I go through 9 films with (110) faces one by one, calculating the ionisation energy with PBE in CP2K 2026.2, until one is within 0.100 eV of 4.615 eV. Structure relaxation was done earlier, with r2SCAN. Table of band gap for the candidates, taken from earlier calculations:

```
candidate       crystal structure                     film  band gap (eV)
Li2SiO3(110)               Cmc2_1                    9.2 Å            4.5
Rb2SiF6(110)                Fm-3m                    9.2 Å            6.6
Si3Ge(110)                   Cmcm         19.0 Å, H-capped            0.9
Li2VO2F(110)                 C2/m                    7.9 Å            0.5
LiF(110)                rock salt                    4.3 Å            5.7
LuPO4(110)               I4_1/amd                    4.8 Å            4.3
Al7Sb2As5(110)                  –  14 Å, Sb at the surface            0.4
SiGeO4(110)                I4_1md                    6.5 Å            3.0
Ge(110)                   diamond         10.2 Å, H-capped            0.7
```

My choice follows earlier results for films with (110) faces, in which a larger band gap mostly came with a higher ionisation energy.

1. I start with LiF(110): 6.817 eV.
2. The result is too high. Next is LuPO4(110), with a band gap of 4.3 eV, which is smaller. It gives 7.452 eV.
3. For LuPO4(110) the value went the wrong way despite its band gap, so the rule of thumb does not hold every time. The search continues. Since the value is too high, I pick Ge(110), whose band gap is smaller at 0.7 eV. Result: 4.352 eV.
4. Taking the last two results as a straight line, the target lies at a band gap near 1.0 eV, so I calculate Si3Ge(110) (0.9 eV) next: 4.600 eV.

It matches 4.615 eV within the tolerance, so this is the crystal I wanted.